Using rSCAN in VASP 6.6.1, I searched for the strain along [100] under uniaxial stress at which the calculated minimum direct gap of BPO4 (I222) equals 6.71 eV to within 0.02 eV. The crystal structures were relaxed beforehand with PBE+D3(BJ). Calculations can be carried out only at the following settings: -1.5, 0, +1.5 and +3 %.

The first run, at 0 %, gave 6.92 eV.

With the result above the target and no direction yet known, I tried +3 % next, which gave 6.70 eV. The value at +3 %, 6.70 eV, satisfies the target. This required two runs altogether.